Task: find the share of P replaced by Sb at which InP (zinc blende) has a lattice parameter a of 6.575 Å ± 0.030 Å, using r2SCAN in VASP. No setting other than 0, 25, 50, 75 and 100 % can be run.

A first calculation at 0 % yields 5.905 Å. Since the first run, at an extreme setting, came out too low, the search can only move in one direction. 50 % is next and yields 6.230 Å. The value moved toward the target without reaching it. Going further, to 75 %, gives 6.392 Å. Right direction, too small a step. The next run is further on, at 100 %, and gives 6.558 Å. That meets the target 6.575 Å within the tolerance. Search complete after four runs.